Target volume per atom of Hf2CN (P4/mmm): search over biaxial strain in the (001) plane

For Hf2CN (P4/mmm), the biaxial strain in the (001) plane is to be found at which the volume per atom equals 11.955 Å³ to within 0.030 Å³. The question is answered by calculations with PET-MAD-S 1.6, using UPET 0.3.1. No settings other than -2.4, -1.6, -0.8 and 0 % were considered in the calculations.

The search is started at 0 %, where 12.053 Å³ is obtained.

The next run used −1.6 %, which gave 11.726 Å³. This setting was chosen on the side indicated by physics, since stretching a crystal usually gives it more volume and the preceding value was too high.

A straight line through the last two runs reaches the target at about −0.48 %. The nearest available setting is −0.8 %, which gives 11.886 Å³.

No setting met the tolerance. The target 11.955 Å³ lies between the results for the neighbouring settings −0.8 % and 0 %, but neither result falls within the tolerance. The closest result, 11.886 Å³, was obtained with −0.8 %. A linear interpolation between the two results reaches the target at about −0.47 %.